At what biaxial strain in its plane does Sc2Ge2Se5 (single layer) reach a film height of 12.33 Å, to within 0.02 Å? Calculations with LDA in Quantum ESPRESSO can settle this. The choice is limited to -1, 0, +1 and +2 %, so any answer has to be one of those.

The first run, at 0 %, gives 12.57 Å. Too high, but a single run doesn't show the trend. A second run at +1 % gives 12.45 Å. From the last two results, a straight line hits the target at roughly +2.0 %. The nearest setting, +2 %, gives 12.32 Å. That meets the target within the tolerance, and the search ends here.

All of the runs discussed so far, in the sequence they were performed:

| strain (%) | height (Å) |
|---|---|
| 0 | 12.57 |
| 1 | 12.45 |
| 2 | 12.32 |